For MoTe2 (single layer), we look for the biaxial strain in its plane that gives a mean nearest-neighbour distance of 2.7470 Å within 0.0009 Å, using r2SCAN calculations in VASP 6.6.1. The setup permits runs at 0, +0.8, +1.6 and +3.2 %. No intermediate or further settings enter the calculation.

We start at 0 % and obtain 2.7385 Å.

So far the value is too low. We know that stretching a crystal usually moves its atoms apart. The next run therefore uses +0.8 % and returns 2.7429 Å.

From a linear estimate through the last two points, the target lies at about +1.55 %. At the nearest setting, +1.6 %, we find 2.7474 Å.

With this result inside the tolerance around the target of 2.7470 Å, the search concludes after three runs.